At which share of As replaced by Bi does the Poisson's ratio of YAs (rock salt) reach 0.233, within 0.001? Calculations with PBEsol in VASP 6.6.1 answer this. Calculations can be done at 0, 25, 50, 75 and 100 % and at no other setting.

The first value, obtained at 25 %, is 0.236. The result exceeds the target, and a single run gives no direction. A second run at 50 % yields 0.251. The last step went the wrong way, so the next run is at 0 %, on the other side. It gives 0.229. Both 0 % and 25 % miss 0.233, although the target lies between their results and no setting exists between them. The best available choice is 25 %, which gives 0.236. A linear estimate puts the crossing near 14 %.